Calculations with SIESTA 5.4.2 at the PBEsol level are employed to determine the pressure at which the band gap of Cs2TiCu2Se4 (P4_2/mcm) equals 1.326 eV within 0.004 eV. In practice this question can only be addressed at 0, 0.5, 1, 1.5 and 2 GPa, since these are the only settings at which runs are possible.

At 0 GPa, the initial calculation yields 1.393 eV. A value that is too high at the very end of the range leaves only the settings on one side to be tried, and the search accordingly moved to 1 GPa, where the result was 1.350 eV.

The last two results, joined by a straight line, point to a setting of about 1.56 GPa. The nearest one, 1.5 GPa, gives 1.329 eV. Since this meets the target of 1.326 eV within the tolerance, the search ended here, having required three runs in all.